Tuning the volume per atom of HfO2 (P4_2/nmc) by strain along [001] under uniaxial stress

At what strain along [001] under uniaxial stress is the volume per atom of HfO2 (P4_2/nmc) equal to 10.872 Å³, within 0.010 Å³? PBEsol calculations in VASP 6.6.1 give the answer. The available settings are -1, 0, +1 and +2 %, and no others can be run.

The search starts at 0 %, with a result of 10.790 Å³. +1 % comes next, because stretching a crystal usually gives it more volume and the value so far is too low. It gives 10.875 Å³. The target is met at +1 %, with 10.875 Å³. By interpolation, 10.872 Å³ itself corresponds to about +0.96 %.